The aim is to find the strain along [100] under uniaxial stress at which Si9Ge (I-4m2) has a uniaxial stress of −2.22 GPa, within 0.20 GPa. The runs use Tersoff in LAMMPS. Calculations are available only at -1.6, -0.8, +0.8 and +1.6 %.

The first run is made at +1.6 %. The result is 2.25 GPa. The result so far was too high. Since more stretching needs more tensile stress, the next run used +0.8 %. It gave 1.13 GPa.

The last two runs define a straight line. It meets the target at about −1.59 %. The next run is at −1.6 %, the nearest setting. The result is −2.21 GPa. This is close enough to the target. The search took three runs in all.